Finding the pressure at which TlGe2AsN4 (I-4) reaches a target volume per atom

The aim was to find the pressure that brings the volume per atom of TlGe2AsN4 (I-4) to 13.447 Å³, within a tolerance of 0.060 Å³, on the basis of PBEsol calculations carried out in GPAW. Runs can be carried out only at 0, 2, 4 and 8 GPa, with no intermediate settings.

At 0 GPa, the initial run returns 13.837 Å³. With the current value too high, the choice of the next setting follows from the fact that pressure lowers the volume per atom. Accordingly, 2 GPa is calculated next and yields 13.593 Å³.

From a straight line through the last two points, the target should lie at roughly 3.2 GPa. The run at 4 GPa, the nearest setting available, yields 13.303 Å³. The target of 13.447 Å³ lies between the results for the neighbouring settings 2 GPa and 4 GPa, but neither result is within the tolerance. The closer of the two is 4 GPa, with 13.303 Å³, and a straight line between the two results reaches the target at about 3.0 GPa.